This memo tracks a search: for Si2GeC (P3m1), what biaxial strain in the (0001) plane brings the density of states near the Fermi level to 0.156 states/eV per atom within 0.004 states/eV per atom? Each run uses RPBE in SIESTA. The crystal structures had been relaxed beforehand with PBE. We can run the calculations at -3, -1.5, 0, +1.5 and +3 % and at no other settings.

We start at 0 % and get 0.171 states/eV per atom. That is too high, and one run does not show which way to move, so the second run goes at +3 %. It gives 0.146 states/eV per atom. The straight line through the two most recent runs hits the target around +1.8 %. At +1.5 %, the nearest available setting, we get 0.155 states/eV per atom. Close enough to the target of 0.156 states/eV per atom, so we are done after three runs.

All of the runs mentioned so far are summarised below, in the sequence in which they were made.

```
strain (%)  DOS within 0.4 eV of the Fermi level (states/eV per atom)
0                                                               0.171
3                                                               0.146
1.5                                                             0.155
```